This search aimed to find the pressure that brings the lattice parameter a of AlGaCu2O4 (P2/m) to 5.05 Å, within 0.01 Å. All runs used PBE+D3 in CP2K. Only the settings 0, 2.5, 5, 7.5 and 10 GPa were available for the runs.

We started at 0 GPa, which gave 5.08 Å. Because pressure usually shortens the lattice parameters and the last result was too high, the next setting followed directly: 2.5 GPa. Its run gave 5.05 Å. With that, the target was met and the search was closed.